Finding the strain along [010] under uniaxial stress that gives GeSnO4 (Cmmm) a target mean nearest-neighbour distance

The task is to find the strain along [010] under uniaxial stress at which GeSnO4 (Cmmm) has a mean nearest-neighbour distance of 1.9145 Å, to within 0.0001 Å. The calculations use rigid-ion Morse in LAMMPS. The available settings are -3, -1.5, 0, +1.5 and +3 %, and no others can be used for a run.

We begin with 0 %, which gives 1.9142 Å. The value so far is too low. Since stretching a crystal usually moves its atoms apart, the next run uses +1.5 %, which gives 1.9145 Å. This is close enough to 1.9145 Å, so the search is complete after two runs.